Using PET-MAD-S 1.6 in UPET, we searched for the pressure at which the mean nearest-neighbour distance of TaNbN2 (P-6m2) came to 2.176 Å, within 0.001 Å. Runs were possible only at the settings 0, 3, 6 and 12 GPa, so the calculations were limited to these values.

A first run was made at 3 GPa. It gave 2.196 Å.

At this point the value was too high. From physics, pressure usually brings the atoms closer together. Following this, 6 GPa was run next and gave 2.189 Å.

From a straight line through the two most recent runs, the target lay at about 11.6 GPa. The next run was made at 12 GPa, the nearest available setting, and gave 2.176 Å.

This was within the tolerance of the target, so the search ended.